This search concerns Ba2TiSnO6 (Pmm2). We want its volume per atom to come to 13.415 Å³, within 0.010 Å³, by choosing the strain along [001] under uniaxial stress. Each setting is calculated with PET-OMAD-S in UPET 0.3.1. Only a fixed set of settings is available. These are -1.6, -0.8, 0, +0.8 and +1.6 %.

We begin with -1.6 %. This gives 13.302 Å³. Our value is too low. It is known that stretching a crystal usually gives it more volume. This points to 0 % as the next setting. With 0 %, the value is 13.419 Å³. The tolerance is met. The search took two runs in total. To hit exactly 13.415 Å³, the setting would be about -0.055 %. This follows from interpolation between the runs.